Finding the biaxial strain in the (100) plane at which Zr6HfCN6 (Cm) reaches a chosen volume per atom

For Zr6HfCN6 (Cm), the question is what biaxial strain in the (100) plane gives a volume per atom of 12.092 Å³, within 0.030 Å³. Runs at different settings were calculated in UPET with PET-MAD-S 1.6. Calculations can only be carried out at the following settings: -1.5, -0.75, 0, +0.75 and +1.5 %.

A first run is made at 0 %, and it gives 12.220 Å³. The current result is too high. From physics it is known that stretching a crystal usually gives it more volume. Following this, the next run used −0.75 % and gave 12.078 Å³. With this value inside the tolerance, the search is finished.